Which pressure gives H4C8N (P-1) the band gap we want?

At which pressure does the band gap of H4C8N (P-1) reach 1.919 eV, within 0.008 eV? I answer this with non-SCC DFTB+LJ calculations in DFTB+. For the structures themselves I relied on a prior relaxation with r2SCAN+D3(BJ). You can choose among 0, 1, 2 and 3 GPa, since these are the settings at which runs can be done.

The first calculation is at 0 GPa. It gives 2.077 eV. My first run already used a setting at one end of the range, and its value came out too high. That leaves only settings on one side, so I try 2 GPa next. It gives 1.966 eV. Drawing a straight line through the last two results, I expect the target near 2.8 GPa. I run the closest available setting, 3 GPa, and get 1.920 eV. The result lies within the tolerance, so I am done after three runs.